Calculations with PBEsol in VASP were used to determine at which pressure the band gap of SrCaSn2O6 (P4/mmm) came to 1.64 eV, within 0.02 eV. Runs were possible at 0, 1.5, 3 and 6 GPa and at no intermediate or further settings.

Starting at 0 GPa, the first result was 1.48 eV. Since the first run was at the limit of the range and gave too low a value, every remaining candidate lay on one side of it. The following run used 3 GPa and returned 1.72 eV. A linear estimate from the last two runs put the target at about 2.0 GPa, so the next run was made at the nearest available setting, 1.5 GPa. It gave 1.60 eV. Although the target of 1.64 eV fell between the results for the neighbouring settings 1.5 GPa and 3 GPa, both missed it by more than the tolerance. The best of them was 1.5 GPa, which gave 1.60 eV. A linear estimate put the target at about 2.0 GPa.